We searched for the pressure at which Mg2Si (antifluorite) had an elastic constant C12 of 39 GPa, allowing a deviation of 1 GPa. All runs used PBEsol in Quantum ESPRESSO. We could only run calculations at 0, 1.5, 3 and 4.5 GPa, so we limited the search to these settings.

As a starting point we chose 0 GPa. The result was 25 GPa. We had started at one end of the range, and the result there was already too low. Because no setting lay further out on that side, the search could only continue in the other direction. The next run used 3 GPa and returned 34 GPa. We drew a straight line through the last two results. It crossed the target at about 4.7 GPa, so we ran the nearest available setting, 4.5 GPa, and got 39 GPa. That result fell within the tolerance of the target, and we ended the search after three runs.

For reference, every run from the steps above is collected here in the order it was carried out.

| pressure (GPa) | C12 (GPa) |
|---|---|
| 0 | 25 |
| 3 | 34 |
| 4.5 | 39 |